The target is a mean nearest-neighbour distance of 1.864 Å for Ta2O5 (Pbam), within 0.001 Å. The setting to vary is share of Ta replaced by Nb. Each run uses PBE in VASP 6.6.1. The settings at which a calculation may be performed are restricted to 0, 25, 50, 75 and 100 %.

The first result is 1.860 Å. It comes from the run at 75 %. The result falls short of the target. A second run is needed to find the direction. At 25 % the value is 1.869 Å.

A straight line through the last two runs reaches the target at about 53 %. The nearest available setting is 50 %. It gives 1.864 Å. This result is within the tolerance. In total the search used three runs.